We search 11 crystals that contain aluminium for an elastic constant C33 of 267 GPa, allowing 10 GPa. The elastic constant C33 of each candidate is computed separately with PET-OMAD-S in UPET 0.3.1. For each candidate, the volume per atom is known from earlier calculations and is shown below.

```
candidate,structure,volume per atom (Å³)
Al4GaP5,R3m,20.4
ScAlInN3,P-3m1,10.6
AlIn5As3P3,P3m1,25.9
AlGaBP3,P3m1,17.2
Al2AsP,I-42d,21.6
NbAl5,P6_322,15.9
Zr3Hf3Al6C10,P3m1,11.9
ScAl2Ga4AsN8,I-4m2,11.9
Al2SbP,P-4m2,24.4
Al3Ga2AsN4,R3m,12.7
Al2Ga5As4P3,R3m,21.6
```

Among crystals that contain aluminium, a larger volume per atom has mostly gone with a lower elastic constant C33 in earlier results, and the search uses this as a guide. The first candidate is AlIn5As3P3, and its elastic constant C33 comes out as 114 GPa. Too low. The next choice is AlGaBP3, whose volume per atom of 17.2 Å³ is smaller, and its result is 225 GPa. A linear estimate from the last two results gives a volume per atom of about 13.9 Å³. The closest remaining candidate is Al3Ga2AsN4, at 12.7 Å³, which yields 273 GPa. This is within the tolerance, so this crystal is the one sought.